## Picking from films that contain magnesium a crystal with the right ionisation energy

The question was which of 15 films that contain magnesium has an ionisation energy of 5.83 eV, to within 0.10 eV. I calculated the ionisation energy for one candidate at a time with r2SCAN in GPAW. Here are the band gaps of the candidates, as known from previous calculations:

```
candidate,crystal structure,film,band gap (eV)
Mg2Ge(111),antifluorite,7.4 Å,1.0
MgSnAs2(110),I-42d,4.3 Å,1.6
MgSiO3(11-20),R3c,9.7 Å,4.4
MgCdTe2(11-20),R3m,6.9 Å,2.3
MgBeHgS3(11-20),P3m1,5.8 Å,2.5
MgHgTe2(11-20),R3m,9.2 Å,1.7
MgTe2(110),Pa-3,5.0 Å,1.3
MgTiO3(001),C2/m,19.1 Å,3.3
Mg3Se2S(11-20),P3m1,4.1 Å,3.4
MgSiAs2(110),I-42d,8.4 Å,1.1
MgCd3O4(010),Amm2,12.9 Å,0.8
MgAl2C2(10-11),P-3m1,5.2 Å,1.6
MgCd2Te2Se(010),Cm,6.7 Å,2.3
Mg2SeS(100),Pmmn,3.8 Å,2.5
MgZn2Se3(010),Imm2,12.2 Å,2.6
```

I chose candidates with one trend in mind: in earlier results for films that contain magnesium, those with a larger band gap tend to have a higher ionisation energy.

First up was MgSiO3(11-20), at 6.75 eV. That is too high, so the next candidate had a smaller band gap: Mg3Se2S(11-20), at 3.4 eV. It gave 6.36 eV. Since the result is above the target, I picked MgZn2Se3(010), whose band gap is smaller, at 2.6 eV. It came out at 6.35 eV. With the result too high, I turned to MgCdTe2(11-20), which has a smaller band gap (2.3 eV), and obtained 5.73 eV. With 5.73 eV, MgCdTe2(11-20) is within range of 5.83 eV, which ended the search after four runs.